The question was at which strain along [001] under uniaxial stress the band gap of Al3InSbP3 (Pmm2) reaches 1.081 eV, within 0.008 eV. It was answered by calculations with r2SCAN in VASP. No runs can be made at settings other than -1, 0, +1 and +2 %.

A first run was made at 0 % and gave 1.192 eV. Too high a value was obtained, and one run does not show which way to go. A second run at +1 % gave 1.140 eV. A linear estimate from the last two runs puts the target at about +2.1 %, so the nearest setting available, +2 %, was used next. It gave 1.085 eV. This agrees with the target of 1.081 eV within the tolerance. In total, three runs were made.